**Finding the strain along [010] under uniaxial stress that gives Ti2CuW2 (Cm) its wanted mean nearest-neighbour distance**

The aim is to find the strain along [010] under uniaxial stress at which Ti2CuW2 (Cm) attains a mean nearest-neighbour distance of 2.6572 Å, to within 0.0007 Å. Calculations with PBEsol in VASP 6.6.1 provide the answer. Only the settings -1, 0, +1 and +2 % enter the calculations, so the answer must come from among them.

Starting at 0 %, we find 2.6473 Å.

The search now has a value that is too low. Because stretching a crystal usually moves its atoms apart, it turns to +1 %, and this run produces 2.6520 Å.

A straight line through the last two runs reaches the target at about +2.1 %. The nearest available setting is +2 %, and it gives 2.6568 Å.

This meets the target of 2.6572 Å within the tolerance, so no further runs are needed.